Goal: a band gap of 5.185 eV for BN (P6_3/mmc), within 0.005 eV, by choosing the strain along [1-100] under uniaxial stress. Method: G0W0@PBE, run in VASP. Before these calculations, all structures had been relaxed with r2SCAN+rVV10. Runs are available only at -3.6, -2.4, -1.2 and 0 %.

We begin at 0 %. The result is 5.093 eV. The search starts at the edge of the range of settings. That first value is already too low. So every remaining candidate lies on one side. Next comes -2.4 %. The result is 5.167 eV. The last step went the right way but not far enough. So the next run is at -3.6 %, further on. It gives 5.188 eV. This meets the target within the tolerance. The search took three runs. To hit exactly 5.185 eV, interpolation suggests a setting of about -3.43 %.